Among 9 crystals that contain caesium, the aim is to find a crystal with an effective hole mass of 0.701 mₑ, within 0.060 mₑ. The calculations use PBEsol in GPAW 26.7.0 and treat one candidate at a time.

For each candidate, the band gap is already known from earlier calculations and is given below.

| candidate | band gap (eV) |
|---|---|
| CsRbK2Se6 (Cm) | 0.7 |
| Cs2BaSnBr2Cl4 (I4/mmm) | 3.1 |
| CsLuSeS (P2/m) | 1.6 |
| Cs4PdPtC4 (P-3m1) | 1.4 |
| Cs2KLiCl4 (P4mm) | 3.9 |
| Cs2CuBiBr6 (Fm-3m) | 0.5 |
| Cs2AgSbBr6 (Fm-3m) | 0.6 |
| CsKAgBiI5Br (Imm2) | 0.6 |
| CsAlS2 (C2/c) | 3.5 |

Since earlier results for crystals that contain caesium show a larger band gap mostly going with a larger effective hole mass, the band gap is used to guide the choice.

For the first candidate, Cs2AgSbBr6, the calculated effective hole mass is 0.312 mₑ. With the value too low, a candidate with a larger band gap follows. Cs4PdPtC4, whose band gap is 1.4 eV, gives 0.474 mₑ. This is too low, so a crystal with a larger band gap is next: Cs2BaSnBr2Cl4, whose band gap is 3.1 eV. It gives 0.527 mₑ. The result is too low. Turning to a larger band gap, the next candidate is CsAlS2 (3.5 eV), which gives 1.815 mₑ. The search stops without a match. Based on the values obtained so far, a suitable crystal would need a band gap from 3.1 eV to 3.5 eV, and no remaining candidate has one in that range. Of the crystals computed, Cs2BaSnBr2Cl4 came nearest, with 0.527 mₑ.